Tuning the density of VMnB (Fmmm) by share of V replaced by Ti

Question: at which share of V replaced by Ti does the density of VMnB (Fmmm) come to 6.602 g/cm³, within 0.020 g/cm³? I answer it with SevenNet-l3i5 calculations in SevenNet 0.13.0. I can only run the calculation at 0, 25, 50, 75 and 100 %.

The first run, at 75 %, gives 6.350 g/cm³.

Below the target. To find the direction, I add a run at 100 %. It gives 6.253 g/cm³.

The last two points, joined by a straight line, put the target near 10 %. Closest available: 0 %. It gives 6.683 g/cm³.

Drawing a straight line through the last two results, I expect the target at about 19 %. At 25 %, the nearest setting, the result is 6.602 g/cm³.

This is close enough to 6.602 g/cm³. The search ends after four runs.